# Looking through crystals that contain palladium for the right transverse speed of sound

We have 10 crystals that contain palladium and want one whose transverse speed of sound is 2.50 km/s, give or take 0.03 km/s. The transverse speed of sound is calculated with the unnamed plane-wave code at the PBEsol level, one crystal at a time. Before we begin, it helps to look at the mean nearest-neighbour distance of each candidate, known from earlier calculations.

```
candidate	mean nearest-neighbour distance (Å)
PdTe2 (CdI2 type)	2.6968
La2CuPd (P4/mmm)	3.1143
Y3Zn2Pd (P4/mmm)	3.0128
VPd2 (Immm)	2.6626
TiPdSi2 (Pmmm)	2.6193
Pd5Pt3 (R-3m)	2.7475
V2Pd (P4/nmm)	2.5520
PdSnS (Pca2_1)	2.4733
NiPdSn4 (P4/mmm)	2.7170
CuPdO2 (R-3m)	1.9468
```

Among crystals that contain palladium, a larger mean nearest-neighbour distance has mostly gone with a lower transverse speed of sound in earlier results, and this helps us decide what to try next. First, La2CuPd: the calculation gives 1.34 km/s. That falls short of the target, so we choose a candidate with a smaller mean nearest-neighbour distance, namely PdSnS at 2.4733 Å. The calculation gives 2.57 km/s. The last two results define a straight line that reaches the target at a mean nearest-neighbour distance of about 2.5098 Å. V2Pd, with 2.5520 Å, is the closest of the remaining crystals, and it gives 2.51 km/s. That falls within the tolerance, so the search among the crystals is complete.